Target for this search: a minimum direct gap of 0.35 eV, within 0.08 eV, among 11 crystals of three elements. Candidates are calculated in turn with PBE in GPAW. As input, the calculations used structures previously relaxed with PBEsol.

Known values of mean atomic mass for the candidates are collected below.

```
candidate                  mean atomic mass (u)
Si3SnO8 (Immm)                               28
HfSi2C3 (P3m1)                               45
Y6NiI10 (P-1)                               109
ScAlP2 (P-4m2)                               33
CuAgO (Cmme)                                 62
VPO5 (P4/n)                                  23
ZrWO5 (I4mm)                                 51
CuAsSe2 (R3m)                                74
HfTiS4 (P-4m2)                               59
PtSnS4 (Imma)                                74
CaTiO3 (cubic perovskite)                    27
```

Guiding the choice is a rule from earlier results for crystals of three elements: as mean atomic mass rises, minimum direct gap mostly falls.

The first candidate is HfSi2C3, with a minimum direct gap of 1.05 eV.

Since the result is above the target, CuAgO is chosen next for its higher mean atomic mass of 62 u. Its result is 0.35 eV.

Here the result is within the tolerance around the target 0.35 eV, so this is the crystal sought.